## Finding the strain along [010] under uniaxial stress that gives Sc4In3N7 (C2/m) its wanted minimum direct gap

This search asks at which strain along [010] under uniaxial stress Sc4In3N7 (C2/m) reaches a minimum direct gap of 1.60 eV, within 0.01 eV. VASP 6.6.1 with PBEsol supplies the values. PBE provides the relaxed crystal structures that these calculations start from. The available runs use -2, -1, 0, +1 and +2 %, and nothing lies in between.

At 0 %, the first calculation yields 1.65 eV. This is too high, and a single run does not show which way to go. A second run at −2 % gives 1.70 eV. A straight line through the last two runs reaches the target at about +2.0 %. The nearest available setting is +2 %, and it gives 1.60 eV. This meets the target of 1.60 eV within the tolerance, after three runs in total.